Calculations with MACE-MPA-0 in MACE are used to identify which of 13 crystals of space group Pc has a formation energy of −0.88 eV/atom, within 0.10 eV/atom. The candidates are treated one at a time. The following table lists the mean nearest-neighbour distance of the candidates, taken from earlier calculations.

| candidate | mean nearest-neighbour distance (Å) |
|---|---|
| Fe2SbAsS2 | 2.28 |
| YIn3O6 | 2.18 |
| Li2BeSiO4 | 1.73 |
| Al4As3P | 2.43 |
| TaNbN2 | 2.22 |
| YTaSiGe | 2.60 |
| HfNbO4 | 2.08 |
| TaNbP2 | 2.51 |
| PdPtSiGe | 2.46 |
| Si3Ge3Sn2 | 2.47 |
| Zn2SiGeP4 | 2.31 |
| Ga4As3P | 2.43 |
| SnSeS | 2.48 |

Within crystals of space group Pc, earlier results show a higher formation energy mostly accompanying a larger mean nearest-neighbour distance, which guides the selection.

The first crystal calculated is YTaSiGe, with the result −0.46 eV/atom. Since the value is too high, a candidate with a smaller mean nearest-neighbour distance follows, namely TaNbP2 with 2.51 Å. The calculation gives −0.92 eV/atom. This identifies the crystal sought, after two runs.